The candidates are 8 crystals of two elements, and the target is a longitudinal speed of sound of 4.5 km/s, within 0.2 km/s. Calculations with PET-OMAD-S in UPET treat them one at a time. For each candidate, the mean nearest-neighbour distance is known from earlier calculations and appears in the following table.

| candidate | mean nearest-neighbour distance (Å) |
|---|---|
| BeO (P4_2/mnm) | 1.618 |
| FeSi (P2_13) | 2.256 |
| InP (P4_2/mnm) | 2.526 |
| ScBe5 (P6/mmm) | 2.251 |
| ZnS (wurtzite) | 2.319 |
| AgW4 (I4/m) | 2.720 |
| Mg3Ag13 (P4mm) | 2.865 |
| NbAs (WC type) | 2.612 |

Among crystals of two elements, a larger mean nearest-neighbour distance mostly goes with a lower longitudinal speed of sound, according to earlier results. The search uses this trend to pick the next candidate.

1. For BeO, the first candidate, the result is 11.0 km/s.
2. The value is too high, which points to a larger mean nearest-neighbour distance. The next candidate, InP at 2.526 Å, gives 4.4 km/s.

With this result the crystal sought is found, and no further candidates are examined.